The question taken up next concerns GaP (zinc blende): which strain along [110] under uniaxial stress gives it a uniaxial stress of 2.53 GPa, to within 0.30 GPa? It is settled by calculations with PBEsol in Quantum ESPRESSO. Calculations are available at -2, -1, +1 and +2 % and at no other settings.

The first run, at −2 %, gives −2.88 GPa. So far the result is too low. It is known that more stretching needs more tensile stress, and this points the search toward +1 %. The value there is 1.35 GPa. Drawing a straight line through the two latest points, one expects the target at roughly +1.8 %. At +2 %, the nearest setting available, the calculation gives 2.64 GPa. Since this falls within the tolerance, the search is complete.